Using PBEsol in GPAW, candidates from 17 crystals of space group Cm are calculated one after another to find a mean nearest-neighbour distance of 2.8412 Å, within 0.0400 Å.

Known in advance, the mean atomic mass of the candidates is shown below.

```
candidate     mean atomic mass (u)
Hf2Ti2SeS7                      63
TaNb2P3                         77
Si2GeC3                         27
RbPTeH2O3                       37
CsRbK2Se6                       77
RbKSe3                          72
MnIn2AgSe3S                     83
Al6AsP5                         33
ScNbSi2Te8                     101
Zn2Be2Te3S                      70
Cd2Pb3TeSe4                    129
TaW3C2N2                        98
Ge4As2IBr                       81
Si6Ge2Sn3C                      57
ZnCd4S5                         68
Ga5In2Sb5As2                    95
CaMg2ZnCd2O6                    40
```

In earlier results for crystals of space group Cm, the mean nearest-neighbour distance is mostly larger where the mean atomic mass is higher. This is used to choose the next candidate.

The first candidate is Ga5In2Sb5As2, with a mean nearest-neighbour distance of 2.5866 Å. The value lies below the target, so the search turns to a higher mean atomic mass and takes ScNbSi2Te8, at 101 u. This gives 2.6764 Å. This is too low, so a crystal with a higher mean atomic mass is next: Cd2Pb3TeSe4, with 129 u. It gives 2.8540 Å. With this result, the crystal sought has been found.